The in-plane stress of NiPtSi2 (Pmc2_1) is to reach -2.75 GPa within 0.50 GPa. The biaxial strain in the (100) plane needed is found by calculations with SevenNet-l3i5 in SevenNet 0.13.0. Of all settings, only -3, -1.5, +1.5 and +3 % can be used for runs.

Starting at +3 %, the result is 4.84 GPa. It is known that more stretching needs more tensile stress. With the value too high, this favours +1.5 %, which gives 2.62 GPa. The last two runs, joined by a straight line, put the target near -2.1 %. At -1.5 %, the closest setting available: -2.88 GPa. That matches -2.75 GPa within tolerance, and the search stops here, after three runs.